### How to screen crystals with the fcc structure for a target longitudinal speed of sound

In this example, the question is which of 12 crystals with the fcc structure has a longitudinal speed of sound of 4.983 km/s, within 0.100 km/s. We calculate the longitudinal speed of sound for one candidate at a time, using PET-OMat-S in UPET. Earlier calculations give the volume per atom of each candidate, listed in the table below.

| candidate | volume per atom (Å³) |
|---|---|
| Al | 16.4 |
| La | 36.6 |
| Y | 32.3 |
| Ir | 14.5 |
| Mg | 22.9 |
| Au | 17.9 |
| Ti | 17.2 |
| Ca | 42.1 |
| Ru | 13.8 |
| Tc | 14.5 |
| Zr | 23.2 |
| Sc | 24.7 |

For crystals with the fcc structure, earlier results show a common pattern: when the volume per atom is larger, the longitudinal speed of sound is mostly lower. Let's use that to pick candidates.

As a first try, Y gives 3.536 km/s. That falls short, so the next candidate is Mg, with a smaller volume per atom of 22.9 Å³. Its result is 4.972 km/s. Here we have found the crystal we wanted, after two runs.